The goal is a mean nearest-neighbour distance of 2.4465 Å for GaSe (P6_3/mmc), within 0.0010 Å, by adjusting the biaxial strain in the (0001) plane. The runs below were done with CHGNet 0.3.0+D3(BJ) in the chgnet package. Runs can be set up at -2.4, -1.2, 0, +1.2 and +2.4 %, but not at any setting other than these.

A first run at 0 % comes out at 2.4417 Å. Here it helps to recall that stretching a crystal usually moves its atoms apart. The value is currently too low, so the next run uses +2.4 % and gives 2.4530 Å.

The linear estimate from the last two runs is about +1.0 %. The nearest setting I can use is +1.2 %, and it gives 2.4468 Å. This result is close enough to 2.4465 Å, and the search ends after three runs.